The target is a volume per atom of 13.802 Å³, within 0.200 Å³, among 9 crystals of space group R3 that contain lead. Each candidate's volume per atom is calculated in turn with PBEsol in GPAW 26.7.0. Below is the mean atomic mass of each candidate, which is already known.

| candidate | mean atomic mass (u) |
|---|---|
| MnCo3Ge3Pb | 82.10 |
| Ti2MnPbO6 | 45.39 |
| Fe2SnPbO6 | 53.36 |
| NiPbBi2O6 | 77.98 |
| MnCo3Si3Pb | 65.40 |
| MnCo3Sn3Pb | 99.38 |
| Fe3RuPb4 | 137.18 |
| Al2SnPbO6 | 47.59 |
| TiFe2PbO6 | 46.28 |

For crystals of space group R3 that contain lead, earlier results show a larger volume per atom mostly in those with a higher mean atomic mass. The search follows this.

1. I started with Ti2MnPbO6. Its volume per atom comes out as 11.493 Å³.
2. Since the value is too low, the next choice is NiPbBi2O6, whose mean atomic mass is higher at 77.98 u. The result is 13.610 Å³.

This is the crystal I was looking for, so the search ends here.